We seek, among 11 crystals of space group P4/nmm, one with a maximum atomic spin moment of 3.69 μB (tolerance 0.10 μB). Candidates are calculated one by one with PBEsol in GPAW 26.7.0.

Earlier calculations give the mean nearest-neighbour distance of each candidate, listed below.

```
candidate  mean nearest-neighbour distance (Å)
BaMnPF                                   2.421
CeRuPO                                   2.316
LaFeAsO                                  2.331
CsMnSb                                   3.026
KMnSb                                    2.947
MnCdSb2                                  2.848
Co2As                                    2.270
CsFeSb                                   2.920
MnCdBi2                                  2.988
MnFe                                     2.394
KMnAs                                    2.756
```

In earlier results for crystals of space group P4/nmm, the mean nearest-neighbour distance and maximum atomic spin moment mostly rise together, a larger mean nearest-neighbour distance going with a larger maximum atomic spin moment. This shapes the choice.

The calculation for MnFe, taken first, gives 2.18 μB. Too low, so MnCdSb2 is tried next, with its larger mean nearest-neighbour distance of 2.848 Å. Result: 3.16 μB. Too low. We therefore take KMnSb, whose mean nearest-neighbour distance is larger (2.947 Å), and obtain 3.61 μB. That is close enough to the target, so this crystal is the answer.